The task: among 12 crystals of space group P4/mmm, find one with a formation energy of -3.093 eV/atom, within 0.100 eV/atom. Each candidate is calculated in turn with MACE-MPA-0 in MACE 0.3.16. The mean nearest-neighbour distance of every candidate is known from earlier calculations. Here they are.

| candidate | mean nearest-neighbour distance (Å) |
|---|---|
| Pb6TeSe2S3 | 3.05 |
| ZnPt5Si | 2.55 |
| Co2NiRu | 2.55 |
| Ba3ZrNb2O9 | 2.26 |
| LaGa6Pd | 2.66 |
| RbCd4As3 | 2.90 |
| NaScNb2O6 | 2.15 |
| SrTiSnPbO6 | 2.16 |
| YPbPTe | 3.07 |
| La2LuScO6 | 2.22 |
| HfMo3N4 | 2.14 |
| Ba4HfNb2SnO12 | 2.26 |

For crystals of space group P4/mmm, earlier results help. When the mean nearest-neighbour distance is larger, the formation energy is mostly higher as well. The choice follows this trend. We start with La2LuScO6. The result is -3.430 eV/atom. This falls short. A larger mean nearest-neighbour distance should help, so Ba3ZrNb2O9 is tried. Its mean nearest-neighbour distance is 2.26 Å, its result -3.058 eV/atom. That is close enough to -3.093 eV/atom. The search ends after two runs.